Search for the share of Sb replaced by Bi that gives Li3Sb (Fm-3m) the wanted band gap

At which share of Sb replaced by Bi does the band gap of Li3Sb (Fm-3m) reach 0.592 eV, within 0.020 eV? This was determined with PBEsol calculations in VASP 6.6.1. At 0, 33.3, 66.7 and 100 %, and at no other setting, runs could be performed.

The search begins at 66.7 %, where the result is 0.480 eV. This is below the target, and since a single run does not show which direction to take, a second run follows at 100 %, giving 0.398 eV. The linear estimate based on the last two runs is about 21 %. Running at the nearest available setting, 33.3 %, yields 0.583 eV. This lies within the tolerance, so the search ends here.

In the table that follows, each run mentioned above appears in the order in which it was performed.

| share replaced (%) | band gap (eV) |
|---|---|
| 66.7 | 0.480 |
| 100 | 0.398 |
| 33.3 | 0.583 |